Tuning the minimum direct gap of Cu2ZnSnS4 (I-4) by biaxial strain in the (001) plane

At which biaxial strain in the (001) plane does the minimum direct gap of Cu2ZnSnS4 (I-4) come to 2.015 eV? The answer is found by calculations with HISS in the unnamed plane-wave code. A deviation of up to 0.006 eV is accepted. The available settings are limited to 0, +1.2, +2.4 and +3.6 %.

A first calculation is made at +3.6 %. It returns 1.982 eV.

The first run used the setting at one end of the range, and its value is too low. Only settings on one side of it remain. The next run uses +2.4 %. It gives 2.014 eV.

The result is close enough to the target. The search finishes after two runs.